Setting the volume per atom of MnNi3 (Cu3Au type) with the biaxial strain in the (111) plane: a worked example

Which biaxial strain in the (111) plane gives MnNi3 (Cu3Au type) a volume per atom of 11.15 Å³? We accept any result within 0.01 Å³. To find out, we run MEAM calculations in LAMMPS. Only the following settings can be chosen for a run: -1, -0.5, 0, +0.5 and +1 %.

We begin at 0 %. The first run gives 11.29 Å³.

The current value is too high. Here the physics helps, since stretching a crystal usually gives it more volume. The next setting is therefore -0.5 %. It gives 11.22 Å³.

Draw a straight line through the last two runs. It reaches the target at about -1.00 %. The nearest available setting is -1 %, which gives 11.15 Å³.

This result is within the tolerance. No more runs are needed.